# Which pressure gives HgCdSe2 (P3m1) the lattice parameter a we want?

The task is to find the pressure at which HgCdSe2 (P3m1) has a lattice parameter a of 4.247 Å, within 0.005 Å. I use MS2 in VASP for the calculations. For this exercise, runs are possible at 0, 1, 2, 3 and 4 GPa only.

I begin with 0 GPa, which yields 4.348 Å. With the value too high, I look at what we know: pressure usually shortens the lattice parameters. This points me to 2 GPa, and that run gives 4.295 Å. Drawing a straight line through the last two results, I expect the target near 3.8 GPa. I run the closest available setting, 4 GPa, and get 4.248 Å. The result lies within the tolerance, so I am done after three runs.